**Tuning the static permittivity of LiH (rock salt) by biaxial strain in the (001) plane**

Using VASP with PBEsol, runs at several values of the biaxial strain in the (001) plane are made until the static permittivity of LiH (rock salt) is within 0.02 of 13.69. Runs are available only at the following settings: -2, -1, 0, +1 and +2 %.

A first run at 0 % yields 14.00. Too high so far. To find out which way to move, a second run is done at −1 %, with a result of 13.74.

The last step went the right way but not far enough, so the next run goes further, to −2 %. It gives 13.70. That is within the tolerance of the target, so the search ends after three runs in total.

All runs from this section are collected below, in the order in which they were made.

| strain (%) | static relative permittivity |
|---|---|
| 0 | 14.00 |
| −1 | 13.74 |
| −2 | 13.70 |